## A target longitudinal speed of sound among crystals that contain phosphorus

We look for a crystal among 11 crystals that contain phosphorus whose longitudinal speed of sound is 4.64 km/s, to within 0.10 km/s. Each candidate is calculated in turn, using PET-OMat-S in UPET. The table below lists the mean atomic mass of each candidate, which is already known.

```
candidate,mean atomic mass (u)
In2CdSnAs2P2 (Fmm2),84.1
MgCdPCl (Pmm2),50.8
TaGaCd2P4 (Pmm2),74.9
GaIn2AsP2 (Cc),72.7
Ti2PN (P4/mmm),35.2
Al2In2SbAsP2 (Pmm2),67.8
GaIn4Sb3P2 (R3m),95.6
ZnGeAsP (R3m),61.0
InBP2 (P-4m2),46.9
TiCoP (half-Heusler),45.9
TaNb3P4 (C2/m),72.9
```

Earlier results for crystals that contain phosphorus show that those with a higher mean atomic mass mostly have a lower longitudinal speed of sound. This trend guides the choice of candidates. The calculation for TaGaCd2P4 comes first. It yields 4.08 km/s. The value is below the target. The next candidate needs a lower mean atomic mass. Al2In2SbAsP2 has 67.8 u and gives 4.82 km/s. From a linear estimate through the last two points, the target lies at a mean atomic mass of about 69.5 u. GaIn2AsP2, at 72.7 u, comes closest and returns 4.66 km/s. This crystal meets the requirement. The search ends after three runs.